## Which share of Y replaced by Lu brings the band gap of YPtSb (half-Heusler) to its target value

For YPtSb (half-Heusler) we set out to find the share of Y replaced by Lu at which its band gap reaches 0.49 eV, within 0.02 eV, by calculation with LDA in GPAW 26.7.0. Only the settings 0, 25, 50 and 75 % were available for runs, and no values between them have been computed.

A first run at 50 % yielded 0.29 eV. The result lay too low. To learn which way to move, we ran a second calculation at 25 %, giving 0.39 eV.

A linear estimate from the latest two points places the target at roughly 0 %, and the run at the nearest setting, 0 %, returned 0.50 eV. The result matches the target of 0.49 eV within the tolerance, and with three runs made the search was finished.